We searched 10 crystals with the wurtzite structure for a crystal whose minimum direct gap equals 0.82 eV to within 0.10 eV, calculating one candidate at a time with LDA in FLEUR. Structural relaxation had been carried out beforehand with PBE, and those structures were used without change. The mean atomic mass was already known for every candidate and is listed below.

```
candidate	mean atomic mass (u)
GaP	50.35
ZnTe	96.49
MgO	20.15
AlAs	50.95
AlSb	74.37
AlN	20.49
AlP	28.98
CdSe	95.69
ZnO	40.69
SiGe	50.36
```

Earlier results for crystals with the wurtzite structure showed that those with a higher mean atomic mass mostly had a smaller minimum direct gap. This guided the choice of candidates. The search began with MgO, which gave 3.30 eV. Since the value exceeded the target, the next candidate had a higher mean atomic mass. This was AlSb (74.37 u), which gave 0.84 eV. This crystal was therefore the one sought, and the search ended.